### Ga2TeS2 (I4_1md): the share of Ga replaced by In required for a specified band gap

The question addressed here was at which share of Ga replaced by In the band gap of Ga2TeS2 (I4_1md) would equal 1.70 eV to within 0.03 eV. It was answered with LDA calculations in GPAW. These calculations were performed on structures previously relaxed with r2SCAN. The grid of settings comprised 0, 25, 50, 75 and 100 % only.

Starting at 75 %, we obtained 1.41 eV. Since the value was below the target and one run gave no indication of direction, a second calculation was performed at 100 %, yielding 1.35 eV. The value had moved away from the target, so the search was reversed and continued at 50 %, giving 1.50 eV.

The value had moved towards the target without reaching it, so the search continued in the same direction at 0 %, giving 1.98 eV. A straight line through the last two runs reached the target at about 29 %. The nearest available setting was 25 %, which gave 1.70 eV. With this result inside the tolerance, the search ended.